Using PBEsol in VASP, we calculate the density of 11 crystals of space group C2/m one at a time until one reaches 5.39 g/cm³, within 0.40 g/cm³.

What we know beforehand is the mean atomic mass of every candidate, listed here:

| candidate | mean atomic mass (u) |
|---|---|
| HfTa4C5 | 96.2 |
| LaAl2Cu3O6 | 40.0 |
| BaWP2O8 | 42.6 |
| Sr3Nb4Pb3S16 | 68.0 |
| KCu3S2 | 49.0 |
| ZnPb4Te5 | 153.2 |
| AgIrRu2 | 125.6 |
| LaCoSb3 | 112.6 |
| TaAlO4 | 45.3 |
| Ni3Ag2Sn2 | 89.9 |
| MgSnO3 | 38.2 |

Among crystals of space group C2/m, a higher mean atomic mass has mostly gone together with a higher density in earlier results. This trend, which we apply only within crystals of space group C2/m, guides our choice.

1. The search starts with LaCoSb3, for which the result is 7.70 g/cm³.
2. The value is too high. A lower mean atomic mass should help, so we take HfTa4C5, whose mean atomic mass is 96.2 u, and obtain 14.30 g/cm³.
3. With HfTa4C5, the value moved away from the target instead of towards it, which shows that the mean atomic mass is not the only factor. We continue the search. Since the result is above the target, we turn to a crystal with a lower mean atomic mass, namely MgSnO3 (38.2 u). It gives 5.15 g/cm³.

We have therefore found the crystal in question and can stop here.